### Selecting from crystals that contain gallium by Debye temperature

This section searches 14 crystals that contain gallium for one with a Debye temperature of 412 K, within 10 K, calculating one candidate at a time with PET-OMat-S in UPET.

Earlier calculations give the following values of volume per atom for the candidates.

| candidate | volume per atom (Å³) |
|---|---|
| ScAlGa3InN6 (R3) | 12.67 |
| Al2GaInSb4 (Pm) | 31.71 |
| Al2Ga3Sb3N2 (Cm) | 20.51 |
| GaInSbN (R3m) | 22.41 |
| GaFe2P (P2_1) | 11.77 |
| CaGa2H2 (P-3m1) | 14.45 |
| ErScGaAu (F-43m) | 21.26 |
| Ga4In2AsN5 (Cm) | 14.84 |
| AlGa3InAs5 (R3m) | 24.90 |
| AlGa5SbAs5 (Pm) | 24.84 |
| Ga4Ag2As2Se3S (C2) | 24.60 |
| Sc2GaIn2N5 (C2/m) | 11.84 |
| Ga2In3As2P3 (R3m) | 25.40 |
| Ti2GaMo (P4/mmm) | 15.93 |

Earlier results for crystals that contain gallium show that those with a larger volume per atom mostly have a lower Debye temperature. This guides the choice of candidates.

Starting with ScAlGa3InN6, the calculation gives 543 K. Too high. Moving to a larger volume per atom, the next choice is Al2Ga3Sb3N2 (20.51 Å³), which yields 284 K. Linear estimate from the last two results: a volume per atom of about 16.64 Å³. Nearest among those left is Ti2GaMo with 15.93 Å³. Its result is 385 K. From a linear estimate through the last two results, the target lies near a volume per atom of 14.71 Å³. The closest remaining candidate is Ga4In2AsN5, at 14.84 Å³, which gives 424 K. Search outcome: the results so far and the rule guiding the search indicate that the wanted crystal should have a volume per atom between 14.84 Å³ and 15.93 Å³. None of the untried candidates falls in that range. The closest value found was that of Ga4In2AsN5, at 424 K, after four runs.